# AlNi (CsCl type): reaching a set Fermi velocity by adjusting pressure

I am looking for the pressure at which the Fermi velocity of AlNi (CsCl type) comes to 7.724 ×10⁵ m/s (within 0.010 ×10⁵ m/s), using r2SCAN in the unnamed code. Runs are possible only at 0, 3, 6, 9 and 12 GPa, so the answer has to come from these settings.

I started at 0 GPa, which gives 7.474 ×10⁵ m/s.
First run: extreme setting, value too low. Remaining settings lie on one side. Run at 3 GPa gives 7.540 ×10⁵ m/s.
A straight line through the last two runs reaches the target at about 11.4 GPa. The nearest available setting is 12 GPa, which gives 7.720 ×10⁵ m/s.
This meets the target within the tolerance, so I concluded the search after three runs.